# Selecting among films that contain silver by work function

Using PBEsol in VASP, we calculate the work function of 10 films that contain silver one by one until we find a value within 0.1 eV of 4.2 eV. For each candidate we already have the mean nearest-neighbour distance from previous calculations, as listed here:

```
candidate         crystal structure                     film  mean nearest-neighbour distance (Å)
ZnAg3(111)               Cu3Au type                   11.5 Å                                2.817
Mg15Zn2Ag3(0001)                  –  12 Å, Zn at the surface                                2.975
AgMo(010)                    P2_1/m                    8.2 Å                                2.511
MgAg2(001)                        –  10 Å, Ag at the surface                                2.823
Mg6CdAg(10-11)                    –   7 Å, Ag at the surface                                2.856
CoAg(10-10)                    R-3m                    4.6 Å                                2.412
Cu2AgSn2(100)                  C2/m                    7.7 Å                                2.702
AgAu(11-20)                 WC type                    5.7 Å                                2.726
Li3Ag(0001)                P6_3/mmc                    9.3 Å                                2.731
Cu2Ag(10-10)                  P-3m1                   11.7 Å                                2.507
```

Among films that contain silver, a larger mean nearest-neighbour distance has mostly gone with a smaller work function in earlier results, and this guides which candidate to try next.

First up is ZnAg3(111), with a calculated work function of 4.6 eV. Since the value is too high, the next choice is Mg15Zn2Ag3(0001), whose mean nearest-neighbour distance of 2.975 Å is larger. It yields 3.9 eV. A straight line through the last two results suggests a mean nearest-neighbour distance near 2.907 Å. Mg6CdAg(10-11), at 2.856 Å, is the nearest remaining candidate and yields 3.8 eV. With Mg6CdAg(10-11), the value moved further from the target, which the rule of thumb did not predict. Mean nearest-neighbour distance alone is not enough, so we keep searching. To bring the value up toward the target, we try a smaller mean nearest-neighbour distance. MgAg2(001), at 2.823 Å, gives 4.2 eV. This is close enough to the target, and the search among the candidates ends here after four runs.